At which share of P replaced by As does the density of MoP (WC type) reach 8.66 g/cm³, within 0.05 g/cm³? This is answered by calculations with r2SCAN in the unnamed plane-wave code. The possible settings for a run are limited to 0, 33.3, 66.7, 83.3 and 100 %, so the answer has to be found among these values.

Run 1 is made at 33.3 %. It gives 7.84 g/cm³.
The value lies below the target, and a single point does not tell the direction, so we try 83.3 % next and obtain 8.56 g/cm³.
The last step was not yet far enough. The next setting, 100 %, lies beyond it and gives 8.79 g/cm³.
No available setting meets the target. The neighbouring settings 83.3 % and 100 % give results on either side of 8.66 g/cm³, yet both fall outside the tolerance. Of the two, 83.3 % comes closest at 8.56 g/cm³, and linear interpolation places the target at about 91 %.